This search finds the share of N replaced by C for which the mean nearest-neighbour distance of NbN (NiAs type) equals 2.2077 Å within 0.0010 Å. Calculations: AM05, VASP 6.6.1. The available settings are 0, 33.3, 66.7, 83.3 and 100 %. No other settings can be run.

First run: 83.3 %, giving 2.2209 Å. That is too high. We need a second point to see the trend and choose 100 %. The result is 2.2318 Å. A straight line through the last two runs reaches the target near 63 %. The closest available setting is 66.7 %, which gives 2.2208 Å. A straight line through the last two points gives about 27 %. The nearest available setting is 33.3 %. It yields 2.2110 Å. The last step went the right way but not far enough. The next run, at 0 %, gives 2.2052 Å. Between 0 % and 33.3 % there is no further setting to try. Their results enclose the target of 2.2077 Å, yet neither meets the tolerance. The best is 0 %, at 2.2052 Å. A linear estimate puts the target at about 14 %.